I looked for a crystal among 13 crystals that contain tantalum with a maximum zone-centre phonon frequency without LO shift of 711 cm⁻¹ within 20 cm⁻¹, calculating one candidate at a time with PET-OMat-S in UPET 0.3.1. For every candidate, the mean atomic mass is known in advance:

\begin{tabular}{lrr}
\hline
candidate & structure & mean atomic mass (u) \\
\hline
Hf2TaNbC4 & Pmmm & 85 \\
TiTaCoRu & P4mm & 97 \\
TaNbAl2O8 & Imm2 & 38 \\
TaWSi2C4 & P3m1 & 59 \\
TiTa2Co8Ir & Cm & 89 \\
TaWMo2P4 & Amm2 & 85 \\
TaGaCd2P4 & Pmm2 & 75 \\
TaIr2RuO8 & Cmm2 & 66 \\
HfTaFe4 & P6\_3mc & 97 \\
Ta8Pt & I4/mmm & 183 \\
TiTa3N2 & P3m1 & 103 \\
TiTaO4 & Pnc2 & 49 \\
Hf2TiTaO8 & Pmmm & 59 \\
\hline
\end{tabular}

The choice of candidates rests on earlier results for crystals that contain tantalum: those with a higher mean atomic mass mostly have a lower maximum zone-centre phonon frequency without LO shift. The search begins with TiTaCoRu, whose maximum zone-centre phonon frequency without LO shift is 282 cm⁻¹. The value is too low, so a lower mean atomic mass is needed. TaNbAl2O8, at 38 u, gives 841 cm⁻¹. The linear estimate from the last two results is a mean atomic mass of about 52 u. The closest remaining candidate is TiTaO4, at 49 u, giving 709 cm⁻¹. This is the crystal I was looking for, so the search ends here.